Which of the crystals that contain gallium has the wanted shear modulus

This entry searches 13 crystals that contain gallium for one whose shear modulus is 119.67 GPa to within 4.00 GPa. Candidates are calculated one after another with PET-MAD-S 1.6, using UPET. Earlier calculations have already provided the mean nearest-neighbour distance of every candidate, summarised in the table that follows.

```json
[
  {"candidate": "Ga2GeTe", "structure": "I-42d", "mean nearest-neighbour distance (Å)": 2.509},
  {"candidate": "Ga5SbAs3P", "structure": "Cm", "mean nearest-neighbour distance (Å)": 2.440},
  {"candidate": "Ga3As2N", "structure": "P3m1", "mean nearest-neighbour distance (Å)": 2.204},
  {"candidate": "Ga2In2As3N", "structure": "Pm", "mean nearest-neighbour distance (Å)": 2.300},
  {"candidate": "BaGaAgF6", "structure": "P312", "mean nearest-neighbour distance (Å)": 2.040},
  {"candidate": "ScGaAs2", "structure": "R-3m", "mean nearest-neighbour distance (Å)": 2.682},
  {"candidate": "GaN", "structure": "rock salt", "mean nearest-neighbour distance (Å)": 2.110},
  {"candidate": "GaAlN2", "structure": "P3m1", "mean nearest-neighbour distance (Å)": 1.906},
  {"candidate": "AlGa4N5", "structure": "I-4", "mean nearest-neighbour distance (Å)": 1.918},
  {"candidate": "Al2Ga3As3N2", "structure": "Imm2", "mean nearest-neighbour distance (Å)": 2.100},
  {"candidate": "AlGaIn6N8", "structure": "Pm", "mean nearest-neighbour distance (Å)": 2.052},
  {"candidate": "Al3GaSb2As2", "structure": "Pm", "mean nearest-neighbour distance (Å)": 2.528},
  {"candidate": "Ga5In3P8", "structure": "P3m1", "mean nearest-neighbour distance (Å)": 2.404}
]
```

For crystals that contain gallium, earlier calculations indicate that where the mean nearest-neighbour distance is larger, the shear modulus is mostly lower. This trend steers the search.

The search opens with AlGaIn6N8, for which the result is 65.93 GPa.

To bring the result up, a crystal with a smaller mean nearest-neighbour distance is needed, and GaAlN2, with a mean nearest-neighbour distance of 1.906 Å, gives 117.96 GPa.

This meets the target of 119.67 GPa within the tolerance, so this crystal is the match, after two runs.